At which strain along [0001] under uniaxial stress does the minimum direct gap of MgZnO2 (P3m1) come to 3.435 eV, within 0.005 eV? This is found out here by a series of calculations with G0W0@PBE, carried out in VASP. Before these calculations, the crystal structures had been relaxed with PBE. Runs are restricted to a fixed set of settings, namely -1.6, -0.8, 0, +0.8 and +1.6 %.

First, the calculation is run at 0 %, giving 3.412 eV. Since the value is too low and the right direction is not yet known, a second run is made at +0.8 %. This gives 3.388 eV.

A linear estimate from the last two runs puts the target at about −0.77 %. Since the nearest setting that can be used is −0.8 %, the next run is made there. It gives 3.432 eV. This is within the tolerance, so the search is complete.